This search covers 9 crystals of space group P4/mmm that contain oxygen. The aim is a band gap of 1.755 eV, with a tolerance of 0.100 eV, and the band gap is computed with PW91 in PySCF 2.15.1 for one candidate at a time. We did not relax the structures with the same method. They had been relaxed with PBE before these calculations.

The candidates and their known mean atomic mass are listed in the table.

| candidate | mean atomic mass (u) |
|---|---|
| Sr2ScNbO6 | 40.91 |
| LaAl2BiO6 | 49.78 |
| TiSnPb2O6 | 67.70 |
| Ti2SnPbO6 | 51.76 |
| LaLuAl2O6 | 46.38 |
| Sr2NbBiO6 | 57.31 |
| Ca2TiSnO6 | 34.27 |
| Sr2FePtO6 | 52.22 |
| Sr2MnPtO6 | 52.13 |

Within crystals of space group P4/mmm that contain oxygen, earlier results link a higher mean atomic mass to a smaller band gap in most cases. This relation shapes the choice of candidates.

1. We started with Sr2MnPtO6, which gives 0.000 eV.
2. The target lies higher, so we went to a crystal with a lower mean atomic mass: Sr2ScNbO6, at 40.91 u, which gives 0.769 eV.
3. Too low. We therefore moved to a lower mean atomic mass and took Ca2TiSnO6, with 34.27 u. It yields 1.760 eV.

This crystal is the one we were looking for, so the search stops here.